The biaxial strain in the (0001) plane at which MgZnO2 (R3m) reaches a target density

For MgZnO2 (R3m), the biaxial strain in the (0001) plane is to be found at which the density comes to 4.27 g/cm³ ± 0.01 g/cm³. Each setting is calculated with rigid-ion Morse in LAMMPS. Calculations are available only at the following settings: -2, -1, 0, +1 and +2 %.

The first run, at +1 %, gives 4.20 g/cm³. The value so far is too low. Since stretching a crystal usually lowers its density, the next run moves to -1 %, which gives 4.30 g/cm³. A straight line through the last two runs reaches the target at about -0.4 %. The nearest available setting is 0 %, which gives 4.25 g/cm³. The target of 4.27 g/cm³ lies between the results for -1 % and 0 %, which are neighbouring settings, but neither result is within the tolerance. The closest is 0 %, with 4.25 g/cm³. A straight line between the two results reaches the target at about -0.4 %.